## Matching a target effective electron mass among crystals of space group Amm2 that contain oxygen

Here we search 9 crystals of space group Amm2 that contain oxygen for an effective electron mass of 0.63 mₑ, to within 0.01 mₑ. Each candidate is calculated in turn with LDA, using VASP.

Each candidate's band gap is available from earlier work, summarised here:

| candidate | band gap (eV) |
|---|---|
| KTi2AlO6 | 3.0 |
| BaCaHf2O6 | 3.7 |
| KHf2AlO6 | 3.0 |
| Sr2ZrHfO6 | 3.5 |
| YCuS2O8 | 2.1 |
| KZr2AlO6 | 3.1 |
| ZrSiO4 | 4.8 |
| Sr3ZrHfTiO9 | 2.6 |
| Mg2HfPbO6 | 1.0 |

Earlier results for crystals of space group Amm2 that contain oxygen show that those with a larger band gap mostly have a larger effective electron mass, which helps guide the choice.

1. We start with Mg2HfPbO6. Its effective electron mass comes out at 0.41 mₑ.
2. Too low, so the next pick has a larger band gap. That is Sr3ZrHfTiO9, at 2.6 eV, and it comes out at 0.64 mₑ.

The candidate Sr3ZrHfTiO9 meets the target with 0.64 mₑ, after two runs.